Target: a band gap of 2.0 eV, within 0.1 eV. Candidates: 15 crystals of space group I-42d. Method: LDA in CP2K, one candidate per run. Earlier calculations give the volume per atom of each candidate:

| candidate | volume per atom (Å³) |
|---|---|
| MgGeP2 | 21.46 |
| Hg2TeSe | 30.91 |
| Si2GeC | 14.43 |
| ScInN2 | 14.52 |
| AlCuS2 | 17.59 |
| InBN2 | 9.43 |
| GaAlAs2 | 22.27 |
| CdGeAs2 | 24.33 |
| Ga2AsP | 20.91 |
| Zn2TeSe | 24.45 |
| GeSn2N4 | 13.01 |
| CdSiAs2 | 23.22 |
| CdSnAs2 | 27.15 |
| ZnSnP2 | 21.65 |
| CdSnP2 | 24.39 |

Earlier results for crystals of space group I-42d show that those with a larger volume per atom mostly have a smaller band gap. This guides the choice of candidates. The first candidate is CdGeAs2. Its band gap comes out as 0.0 eV. This is too low, so the next candidate has a smaller volume per atom: GeSn2N4, with 13.01 Å³. It gives 1.0 eV. Too low. A crystal with a smaller volume per atom is chosen, InBN2 (9.43 Å³), and gives 2.0 eV. The search ends with this crystal.